Task: which of 9 films that contain zinc has a band gap of 2.635 eV, within 0.100 eV? We calculate the band gap with AM05 in SIESTA, one candidate at a time.

The table below shows the mean nearest-neighbour distance for each candidate. These values come from earlier calculations.

```
candidate,crystal structure,film,mean nearest-neighbour distance (Å)
ZnCl2(110),I-42d,8.3 Å,2.233
SrZnNF(100),P4/nmm,7.3 Å,2.166
MgZn(100),–,"8 Å, Mg at the surface",2.739
ZnCd2SeS2(11-20),P3m1,4.1 Å,2.393
Ta2ZnO6(001),P4_2/mnm,9.2 Å,1.870
Mg3Zn5In2(100),–,"8 Å, In at the surface",2.745
Zn3Cd2S5(11-20),R3m,3.9 Å,2.312
ZnHgS2(11-20),R3m,5.9 Å,2.354
Mg3Zn5Cd2(100),–,"8 Å, Cd at the surface",2.731
```

This rule holds for films that contain zinc in earlier results: if the mean nearest-neighbour distance is larger, the band gap is mostly smaller. It guides the search.

We start with MgZn(100). Its band gap comes out as 0.000 eV.

The result is too low, so we go to a smaller mean nearest-neighbour distance. The next candidate is SrZnNF(100) (mean nearest-neighbour distance 2.166 Å). We get 1.158 eV.

The value is below the target. So the next crystal should have a smaller mean nearest-neighbour distance. Ta2ZnO6(001) has 1.870 Å, and it gives 2.861 eV.

The target was 2.635 eV. Based on the results and the rule behind the search, the mean nearest-neighbour distance of the wanted crystal should lie between 1.870 Å and 2.166 Å. No candidate left to try has a mean nearest-neighbour distance there. The nearest value came from Ta2ZnO6(001): 2.861 eV.